## Crystals that contain cobalt: screening by density of states near the Fermi level

The density of states near the Fermi level of 9 crystals that contain cobalt is calculated one candidate at a time, with LDA in Elk, until one comes within 0.02 states/eV per atom of 0.44 states/eV per atom. The crystal structures were relaxed beforehand with PBEsol, a different method from the one used for these values.

The mean atomic mass of each candidate is already known and is listed below.

```
candidate           mean atomic mass (u)
Al3Co (Cu3Au type)                    35
CoCuAgSn (F-43m)                      87
MnCoNiGe (F-43m)                      61
CoSi2 (fluorite)                      38
CoNi3 (P6_3/mmc)                      59
TaCo3 (Cu3Au type)                    89
GaFeCo2 (Heusler)                     61
LaCo2Si (R-3m)                        71
AlCo (CsCl type)                      43
```

The choice was guided by a trend found in earlier results for crystals that contain cobalt: where the mean atomic mass is higher, the density of states near the Fermi level is mostly higher as well.

The search begins with CoSi2, which gives 0.34 states/eV per atom. To raise the result, a candidate with a higher mean atomic mass is selected: AlCo (43 u), giving 0.43 states/eV per atom. Its value lies within the tolerance, and it is thus the crystal sought.